We search among 8 crystals of three elements for one with an effective electron mass of 0.21 mₑ within 0.05 mₑ, computing one candidate at a time with r2SCAN in the unnamed plane-wave code. The structures come from a prior relaxation with PBEsol. Before the search starts, we list the band gap of each candidate from earlier calculations.

```
candidate          band gap (eV)
WSnO5 (I4mm)               2.657
SrAgAs (P4_2/mmc)          0.694
InBiS3 (R3c)               1.601
Cs5RbCl6 (P-3m1)           5.619
In6AsP5 (P3m1)             0.804
HfSn2N4 (Pm)               1.095
WMoO6 (Amm2)               1.662
ThCdSe3 (Cmcm)             1.386
```

Earlier results indicate that, among crystals of three elements, the effective electron mass is mostly larger when the band gap is larger. We let this guide the search.

We begin with WSnO5 and find 1.38 mₑ. The result lies above the target. We move to a smaller band gap and choose SrAgAs (0.694 eV), which yields 0.18 mₑ. The value meets the target of 0.21 mₑ within the tolerance, so this crystal is the one we want.